We look for a crystal with a density of 3.49 g/cm³, give or take 0.30 g/cm³, among 9 crystals of space group P-6m2. The density is computed for one candidate after another, with r2SCAN in GPAW 26.7.0. The mean atomic mass of each candidate is known beforehand and is shown below.

| candidate | mean atomic mass (u) |
|---|---|
| Ni4GeSn | 71 |
| Zn2PH | 41 |
| PtRu7 | 113 |
| BeAl2P2S | 26 |
| Ba2Cu2CS | 74 |
| Ca2ZnO3 | 32 |
| NiCu2Sn | 76 |
| ZrHfN2 | 74 |
| Ba2Li2CS | 55 |

To pick the next candidate, it helps that in earlier results for crystals of space group P-6m2, those with a higher mean atomic mass mostly had a higher density. We start with NiCu2Sn, which gives a density of 8.05 g/cm³. The value lies above the target, and Zn2PH, whose mean atomic mass of 41 u is lower, is tried next. The result is 4.23 g/cm³. A linear estimate based on the last two results gives a mean atomic mass of roughly 34 u. Among those left, Ca2ZnO3 is closest at 32 u. Its result is 3.61 g/cm³. This crystal meets the requirement, which finishes the search after three runs.